Searching crystals of space group P-4m2 for a chosen band gap

We look for a crystal among 11 crystals of space group P-4m2 whose band gap is 0.25 eV, within 0.06 eV. The band gap is calculated with PBE+D4, using CP2K, for one candidate after the other.

We start from the mean nearest-neighbour distance of each candidate, which earlier calculations have already provided:

<table>
<tr><th>candidate</th><th>mean nearest-neighbour distance (Å)</th></tr>
<tr><td>AlBN2</td><td>1.6913</td></tr>
<tr><td>In2SbAs</td><td>2.7207</td></tr>
<tr><td>CuHgBr2</td><td>2.8316</td></tr>
<tr><td>Al2SbAs</td><td>2.5331</td></tr>
<tr><td>B2SbP</td><td>2.0599</td></tr>
<tr><td>ZnHgS2</td><td>2.4023</td></tr>
<tr><td>GaInAs2</td><td>2.5276</td></tr>
<tr><td>CdZnS2</td><td>2.3981</td></tr>
<tr><td>Hg2TeSe</td><td>2.7391</td></tr>
<tr><td>B2SbAs</td><td>2.1426</td></tr>
<tr><td>CuAuBr2</td><td>2.7110</td></tr>
</table>

The choice of candidate is guided by earlier results for crystals of space group P-4m2, in which a larger mean nearest-neighbour distance mostly came with a smaller band gap.

A first calculation for B2SbP gives 0.62 eV. Too high. The next choice is B2SbAs, with a larger mean nearest-neighbour distance of 2.1426 Å, and it yields 0.86 eV. With B2SbAs, the value moved away from the target. The rule of thumb does not hold here, which means the mean nearest-neighbour distance is not all that counts. We continue. Since the result is above the target, we look for a larger mean nearest-neighbour distance. CdZnS2, at 2.3981 Å, gives 1.40 eV. The result for CdZnS2 went the wrong way, despite the rule of thumb. The mean nearest-neighbour distance alone does not settle the question, so we keep searching. Since the result is above the target, we look for a larger mean nearest-neighbour distance. Hg2TeSe, at 2.7391 Å, gives 0.00 eV. From a linear estimate, a mean nearest-neighbour distance of about 2.6782 Å should hit the target. Of the remaining crystals, CuAuBr2 is closest at 2.7110 Å, and its result is 0.26 eV. That is close enough to 0.25 eV, and the search among the crystals is complete.